Using MACE-MPA-0+D3(BJ) in MACE, we search for the biaxial strain in the (0001) plane at which the volume per atom of WMoSeS3 (P3m1) equals 18.8 Å³, give or take 0.1 Å³. Calculations are available only at -3, -1.5, 0, +1.5 and +3 %, so the answer has to be one of these settings.

Starting at 0 %, we find 18.4 Å³. At present the result is too low. We know that stretching a crystal usually gives it more volume, and this points towards +1.5 %. That setting gives 18.8 Å³. The result is therefore acceptable and no further runs are needed.